I looked for the share of Ge replaced by C that gives Si8Ge3Sn (Cm) a density of 3.48 g/cm³, allowing 0.01 g/cm³ either way. The calculations use PBE in GPAW. The available runs cover 0, 33.3, 66.7 and 100 % and nothing in between.

At 100 % the result is 3.05 g/cm³. My first run used a setting at one end of the available range, and the value came out too low. That left only the settings on one side. I ran 33.3 % next, and it gave 3.45 g/cm³. I go further in the same direction, to 0 %, and obtain 3.47 g/cm³. That is within the tolerance, so I ended the search here after three runs.